### Crystals of space group Cmmm: selection by mean nearest-neighbour distance

The 12 crystals of space group Cmmm considered here are calculated one at a time with CHGNet 0.3.0 in the chgnet package, until one gives a mean nearest-neighbour distance of 2.723 Å within 0.030 Å. The known mean atomic masses of the candidates are as follows.

```
candidate  mean atomic mass (u)
W2MoO9                       51
Co3NiSi8                     38
MoTe2O9                      41
AgW3                        165
HfTi3O8                      38
SiSn3O8                      43
BaNi3O4                      47
TiW                         116
TiVO4                        27
Fe7Pd                        62
CuAsF4                       36
NbSO                         47
```

Among crystals of space group Cmmm, a higher mean atomic mass has mostly gone with a larger mean nearest-neighbour distance in earlier results, and the choice is guided by this.

1. The first calculation, for SiSn3O8, yields 1.923 Å.
2. The value lies below the target, so AgW3, whose mean atomic mass of 165 u is higher, is calculated next, giving 2.733 Å.

As the value meets the target of 2.723 Å within the tolerance, the search ends with this crystal.